# Biaxial strain in the (001) plane as a means to set the density of Zr2Al (I4/mcm)

The question is at which biaxial strain in the (001) plane the density of Zr2Al (I4/mcm) reaches 5.467 g/cm³, within 0.004 g/cm³. Calculations with SevenNet-l3i5 in SevenNet 0.13.0 answer it. Runs are available only at -1, -0.5, 0, +0.5 and +1 %.

Starting at 0 %, the value is 5.487 g/cm³. The next run uses +0.5 % and gives 5.465 g/cm³. This choice follows from the last result, which was too high, and from the fact that stretching a crystal usually lowers its density. The result is close enough to the target. The search took two runs. Interpolating between the runs gives about +0.455 % for exactly 5.467 g/cm³.